## Dependence of the band gap of MnBiS2Cl (C2/m) on biaxial strain in the (001) plane

At which biaxial strain in the (001) plane does the band gap of MnBiS2Cl (C2/m) come to 0.32 eV, within a tolerance of 0.01 eV? This is established through calculations with PBEsol using GPAW 26.7.0. For this purpose, computations are limited to the values 0, +1, +2 and +3 %.

The starting point is 0 %, which gives 0.19 eV.

Because the initial run employed an extreme setting and its result fell short of the target, the search can continue in one direction only. The setting +2 % is taken next and yields 0.28 eV.

According to a linear estimate from the last two runs, the target lies at about +2.9 %. The calculation is carried out at +3 %, the nearest available setting, and produces 0.32 eV.

With this result the target of 0.32 eV is met within the tolerance, and the search is complete.